**Finding a crystal with a set band gap among crystals that contain tantalum**

To find a band gap of 2.8 eV, within 0.2 eV, among 11 crystals that contain tantalum, we calculate the band gap of single candidates in turn, with HSEsol in VASP 6.6.1. The crystal structures used here had been relaxed beforehand with PBEsol. The following table gives the mean atomic mass of all candidates, known before the search begins.

| candidate | mean atomic mass (u) |
|---|---|
| SrTaPbBiO6 (Cm) | 78.07 |
| TaNbSe5 (P2/m) | 95.53 |
| Ba2ScTaO6 (Fm-3m) | 59.66 |
| LaTaN2O (Fmmm) | 72.77 |
| TaAs (wurtzite) | 127.94 |
| LiTa3O8 (Pmmn) | 56.48 |
| TaNbP2 (Pc) | 83.95 |
| Ba2TaBiO6 (Fm-3m) | 76.06 |
| NaTa2BiO6 (Fm-3m) | 68.99 |
| TaCoSn (half-Heusler) | 119.53 |
| Li4TaNb2BiO12 (R3) | 39.77 |

Among crystals that contain tantalum, a higher mean atomic mass has mostly gone together with a smaller band gap in earlier results, and this guides our choice.

First we calculate TaNbP2 and find 0.0 eV.

This is too low, so we turn to a crystal with a lower mean atomic mass: Li4TaNb2BiO12, whose mean atomic mass is 39.77 u. It gives 3.3 eV.

The last two results, joined by a straight line, reach the target at a mean atomic mass of roughly 46.46 u. LiTa3O8, with 56.48 u, is the nearest candidate left, and its result is 4.5 eV.

Here the rule of thumb fails: the result for LiTa3O8 moved away from the target. The mean atomic mass alone does not fix the outcome, and we keep searching. Since we are above the target, we choose a crystal with a higher mean atomic mass. SrTaPbBiO6, at 78.07 u, gives 2.9 eV.

This is the crystal we were looking for, and the search ends here after four runs.